Tuning the transverse strain of AlGa3P4 (P3m1) by strain along [0001] under uniaxial stress

Goal: find the strain along [0001] under uniaxial stress at which AlGa3P4 (P3m1) has a transverse strain of 0.432 %, within 0.040 %. We use LDA calculations in GPAW. The data set covers -2, -1, +1 and +2 % and no other settings.

The search begins at -1 %, with a result of 0.200 %. So far the result is too low. We know that a crystal that is stretched in one direction usually shrinks across it. This points to -2 %, which gives 0.409 %. This is within the tolerance. The search ends here.